**Locating a target mean nearest-neighbour distance for W4MoN5 (Cm) by scanning the pressure**

This work finds, by r2SCAN calculations with VASP, the pressure for which the mean nearest-neighbour distance of W4MoN5 (Cm) equals 2.163 Å to within 0.001 Å. The accessible settings are limited to 0, 4, 8 and 12 GPa.

Starting from 0 GPa, the result is 2.168 Å.

Physical reasoning sets the next step: pressure usually brings the atoms closer together. As the value is too high, the search continues at 4 GPa and obtains 2.163 Å.

This value is within the tolerance, and the search stops here after two runs.